The 9 crystals that contain zirconium considered here are calculated one at a time with GLLB-SC in GPAW, until one gives an effective hole mass of 1.16 mₑ within 0.03 mₑ. All structures used here had first been relaxed with PBE+D3(BJ). The following table gives, for each candidate, the minimum direct gap as found in earlier calculations.

| candidate | minimum direct gap (eV) |
|---|---|
| Zr2PtSnS8 (C2/m) | 1.52 |
| ZrSn4S10 (P-3m1) | 2.43 |
| ZrTiS4 (P3m1) | 1.10 |
| ZrPCl (P3m1) | 3.18 |
| ZrHfSe2S2 (P3m1) | 2.03 |
| ZrHf3Se3S5 (Pm) | 1.25 |
| Zr3TiSe4S4 (P3m1) | 0.80 |
| ZrHf3S8 (P-3m1) | 1.85 |
| ZrHfSeS3 (P3m1) | 2.08 |

Earlier results for crystals that contain zirconium show that those with a larger minimum direct gap mostly have a larger effective hole mass. This guides the choice of candidate. The search begins with Zr3TiSe4S4, which gives 0.35 mₑ. With the result below the target, ZrSn4S10 follows, having a minimum direct gap of 2.43 eV, which is larger. Its result is 1.16 mₑ. With the target of 1.16 mₑ met within the tolerance, the search ends here, after two runs, with this crystal.